### Finding a crystal with a set lattice parameter a among crystals with the zinc-blende structure

Among 9 crystals with the zinc-blende structure, one with a lattice parameter a of 4.51 Å is sought. The tolerance is 0.08 Å. Candidates are calculated one after another with PBE0 in VASP.

For every candidate, the mean atomic mass is already known. It is given in the table below.

```
candidate	mean atomic mass (u)
BN	12
CdS	72
HgS	116
HgTe	164
SnSe	99
BeTe	68
HgSe	140
CdTe	120
MgO	20
```

Among crystals with the zinc-blende structure, a higher mean atomic mass mostly goes with a larger lattice parameter a. The search uses this to pick candidates.

1. HgSe is calculated first. It gives 6.19 Å.
2. The target is lower than this. A lower mean atomic mass is needed. BeTe, with 68 u, yields 5.64 Å.
3. This result is too high. A crystal with a lower mean atomic mass is therefore next. This is BN, with a mean atomic mass of 12 u. It gives 3.60 Å.
4. A straight line through the last two results puts the target at a mean atomic mass of about 37 u. Among the remaining candidates, MgO comes nearest, at 20 u. It gives 4.56 Å.

This value is close enough to the target. No further crystal is checked.